# Finding the biaxial strain in the (0001) plane that gives Bi3Te2Se (P3m1) the required mean nearest-neighbour distance

To find the biaxial strain in the (0001) plane that gives Bi3Te2Se (P3m1) a mean nearest-neighbour distance of 3.015 Å (within 0.001 Å), we ran a series of LDA calculations in CP2K. Only the settings -1, -0.5, 0, +0.5 and +1 % can be used here, so any value in between has to be judged from these runs.

The first run, at +0.5 %, gives 3.020 Å.

At this point the result is too high. It is known that stretching a crystal usually moves its atoms apart. Following that, the next run uses -0.5 %, and the value there is 3.010 Å.

A linear estimate from the last two runs puts the target near 0.00 %. We run at 0 %, the closest available setting, and get 3.015 Å.

This is acceptably close to the target of 3.015 Å, so the search is complete.